I sought the pressure at which the minimum direct gap of SnPbB12 (P4/mmm) reaches 0.774 eV within 0.005 eV, using PBEsol calculations in FLEUR. Before these calculations, I had relaxed all structures with PBE. Calculations can be carried out only at the following settings: 0, 3, 6 and 12 GPa.

The initial calculation at 0 GPa resulted in 0.760 eV.
My first run, at an end of the range of settings, fell short of the target. With every remaining setting on one side of it, I continued with 6 GPa and obtained 0.804 eV.
The last two runs, joined by a straight line, point to about 1.9 GPa. At 3 GPa, the closest available setting, I obtained 0.783 eV.
Neither 0 GPa nor 3 GPa brought the result within the tolerance, although these adjacent settings bracket the target of 0.774 eV. The best of the two is 3 GPa, at 0.783 eV. By linear interpolation, the target would be met at approximately 1.8 GPa.